## Change in volume per atom of LiCu2Si (Heusler) as a function of pressure

Question: at which pressure does the change in volume per atom of LiCu2Si (Heusler) reach -6.81 %, within 0.40 %? We answer this with r2SCAN calculations in VASP. The list of possible settings is fixed: 5, 10, 15 and 20 GPa. Runs at other settings are not possible.

Starting point: 20 GPa. This gives -11.79 %. The opening run used one end of the settings. Its value is below what we want. Only the settings on one side can help now. With 10 GPa, the result is -6.88 %. This value is close enough to the target of -6.81 %. The search took two runs.